Screening crystals of space group Cmm2 for a chosen maximum zone-centre phonon frequency without LO shift

The task is to find which of 14 crystals of space group Cmm2 has a maximum zone-centre phonon frequency without LO shift of 307.4 cm⁻¹, within 20.0 cm⁻¹. The maximum zone-centre phonon frequency without LO shift is calculated for one candidate at a time, with PET-MAD-S 1.6 in UPET. For each candidate, the mean nearest-neighbour distance is already known from previous calculations. The table collects these values.

```
candidate   mean nearest-neighbour distance (Å)
Nb2WMo                                     2.74
Ta2MoO8                                    1.86
Li2Zn5Pt5                                  2.55
NaYAu5Ir5                                  2.69
Ta2Si2Ge3C                                 2.24
ZrHfTi2O8                                  1.97
TaCu3As2I2                                 2.46
Zn3Cd3C2S2                                 2.24
NaYAg5Ir5                                  2.67
AlGa3Sb2N2                                 2.13
Cu3AsSe2S2                                 2.34
Nb2GeSnO8                                  1.98
HfSiGe2O8                                  1.85
HfGe2SnO8                                  1.92
```

For crystals of space group Cmm2, earlier results link mean nearest-neighbour distance and maximum zone-centre phonon frequency without LO shift. A higher value of one mostly comes with a lower value of the other. The choice of candidates follows this.

1. The first candidate is Nb2GeSnO8. Its maximum zone-centre phonon frequency without LO shift comes out as 817.5 cm⁻¹.
2. The target is lower than this. A larger mean nearest-neighbour distance is needed. NaYAg5Ir5, with 2.67 Å, yields 264.4 cm⁻¹.
3. The value is below the target. The next candidate should have a smaller mean nearest-neighbour distance. Li2Zn5Pt5 has 2.55 Å, and it gives 362.5 cm⁻¹.

This search found no crystal that meets the target of 307.4 cm⁻¹. After three runs, the expected mean nearest-neighbour distance lies between 2.55 Å and 2.67 Å. None of the candidates not yet tried has a value there. The closest result came from NaYAg5Ir5, at 264.4 cm⁻¹.